The search covers 15 films that contain silver and stops at one whose electron affinity is 4.29 eV, within 0.10 eV. Calculations use PBEsol in the unnamed plane-wave code, one candidate per run. The table below collects the mean nearest-neighbour distance of all candidates, as obtained in earlier calculations.

| candidate | crystal structure | film | mean nearest-neighbour distance (Å) |
|---|---|---|---|
| Ag2O(111) | Pn-3m | 8.1 Å | 2.045 |
| CdAg2SiS4(100) | I-42m | 8.3 Å | 2.244 |
| Ag2SnTe2Se(010) | Cmc2_1 | 6.7 Å | 2.642 |
| Ag2SeO4(001) | Fddd | 6.3 Å | 1.856 |
| AlGaAg2As2I2(100) | C2 | 9.2 Å | 2.495 |
| Na3Ag2Cl5(010) | Immm | 8.3 Å | 2.715 |
| Ag3PSe4(100) | Pmn2_1 | 11.8 Å | 2.356 |
| AgIO4(001) | I4_1/a | 5.8 Å | 1.885 |
| Ag2HgGeSe4(100) | I-42m | 11.8 Å | 2.441 |
| InAgO2(11-20) | R-3m | 6.6 Å | 2.057 |
| TlAgSe(010) | Pnma | 4.6 Å | 2.680 |
| BaAgBi(11-20) | P6_3/mmc | 9.8 Å | 2.990 |
| LiAgF4(001) | P2_1/c | 8.1 Å | 1.855 |
| KAg2AsO4(100) | I-42m | 14.7 Å | 1.972 |
| Ag2GeTeS2(100) | Imm2 | 8.3 Å | 2.346 |

In films that contain silver, the electron affinity is mostly smaller when the mean nearest-neighbour distance is larger, as earlier results show. The search uses this trend to pick candidates.

1. First calculated is KAg2AsO4(100). Its electron affinity comes out as 4.81 eV.
2. Too high. The next candidate, InAgO2(11-20), has a larger mean nearest-neighbour distance of 2.057 Å and gives 4.65 eV.
3. Drawing a straight line through the last two results places the target near a mean nearest-neighbour distance of 2.248 Å. Next is CdAg2SiS4(100) (2.244 Å), which gives 5.38 eV.
4. Contrary to the rule of thumb, CdAg2SiS4(100) lies further from the target, which shows that mean nearest-neighbour distance alone does not decide. The search goes on. With the value too high, AlGaAg2As2I2(100) follows, with a larger mean nearest-neighbour distance of 2.495 Å. It yields 4.28 eV.

The result is close enough to the target, and the search stops at this crystal.